This section searches 8 crystals that contain oxygen for a band gap of 1.86 eV within 0.20 eV. Each candidate is calculated in turn with HSE06 in the unnamed code. The following table shows the formation energy of each candidate, taken from earlier calculations.

| candidate | structure | formation energy (eV/atom) |
|---|---|---|
| BaNaTi2O6 | P4/mmm | -2.6785 |
| MgTa2O6 | C2/m | -2.8946 |
| Ca2SnO4 | Pbam | -2.5275 |
| Ti2N2O | I4/mmm | -2.1107 |
| HfTiZn2O6 | R3 | -2.6063 |
| PdRuO2 | R-3m | -0.5926 |
| Ba3Zr2HfO9 | P-3m1 | -3.4329 |
| CoNiO2 | R-3m | -1.1581 |

For crystals that contain oxygen, earlier results link a higher formation energy to a mostly smaller band gap, and the search relies on this link. We calculate MgTa2O6 first and obtain 6.16 eV. To bring the result down, we take a crystal with a higher formation energy, namely CoNiO2 at -1.1581 eV/atom. Its result is 0.00 eV. This is too low, so we turn to a crystal with a lower formation energy: Ti2N2O, with -2.1107 eV/atom, which gives 1.74 eV. This crystal is the one the search looks for, so it ends here.